Goal: among 9 crystals that contain mercury, find one whose bulk modulus is 59 GPa within 1 GPa. Calculations use optB88-vdW in SIESTA, one crystal at a time.

Earlier calculations provide the following values of mean nearest-neighbour distance for the candidates.

| candidate | structure | mean nearest-neighbour distance (Å) |
|---|---|---|
| HgTe | wurtzite | 2.87 |
| ZnHgSe2 | P3m1 | 2.53 |
| RbHgBr3 | cubic perovskite | 3.02 |
| HgTe | zinc blende | 2.84 |
| HgF2 | fluorite | 2.43 |
| Cd3HgSeS3 | P3m1 | 2.59 |
| HgTe | P3_121 | 2.82 |
| KHgCl3 | cubic perovskite | 2.88 |
| HgTe | NiAs type | 3.09 |

Earlier results show a trend for crystals that contain mercury. A larger mean nearest-neighbour distance usually comes with a lower bulk modulus. We choose candidates with this in mind.

First candidate: HgF2, with 90 GPa. This is too high, so we pick a crystal with a larger mean nearest-neighbour distance: HgTe (P3_121), at 2.82 Å. It gives 38 GPa. A straight line through the last two results puts the target at a mean nearest-neighbour distance of about 2.66 Å. Of the remaining crystals, Cd3HgSeS3 comes nearest (2.59 Å). It gives 56 GPa. Fitting a straight line to the last two results points to about 2.55 Å in mean nearest-neighbour distance. Among those left, ZnHgSe2 is nearest with 2.53 Å. Its result is 58 GPa. This is the crystal we wanted. We stop here.